The question for this entry: at which biaxial strain in the (001) plane does the band gap of MoO3 (P2_1/c) reach 1.279 eV, within 0.010 eV? We answer it with PBEsol calculations in the unnamed code. The setup allows runs at -1, -0.5, 0, +0.5 and +1 % and at nothing in between.

Our first setting is 0 %. It gives 1.345 eV. We are above the target and do not yet know which way to move. So the next run is at +1 %, which gives 1.228 eV. From the last two runs, a straight line predicts the target at roughly +0.56 %. The nearest setting on offer is +0.5 %. It yields 1.274 eV. This is within the tolerance, and the search is complete after three runs.